**Selecting crystals of space group Pmm2 that contain phosphorus by shear modulus**

Among 13 crystals of space group Pmm2 that contain phosphorus, one with a shear modulus of 62.6 GPa within 3.0 GPa is sought. PET-OMAD-S calculations in UPET 0.3.1 treat one candidate at a time. Earlier calculations provide the formation energy for all candidates, as shown here.

```
candidate	formation energy (eV/atom)
Al4SbAs2P	-0.367
Al4Sb3P	-0.198
Al4SbP2N	-0.499
GaIn3Sb3P	-0.091
TaNb3Bi2P2	-0.277
Cd3AsP	0.037
Ta2WMoP4	-0.809
Ga3BSbP3	-0.151
NbReP2	-0.692
Al6Sb3AsP2	-0.275
In4SbAs2P	-0.154
GaIn3Sb2AsP	-0.122
AlIn3Sb3P	-0.092
```

Earlier results for crystals of space group Pmm2 that contain phosphorus show that those with a higher formation energy mostly have a lower shear modulus. This trend guides the choice of candidates, and it applies only to crystals of space group Pmm2 that contain phosphorus. A first calculation for Cd3AsP yields 20.3 GPa. This is too low, so a crystal with a lower formation energy is next: TaNb3Bi2P2, with −0.277 eV/atom. It gives 63.1 GPa. The search stops here, since this crystal meets the target. Total: two runs.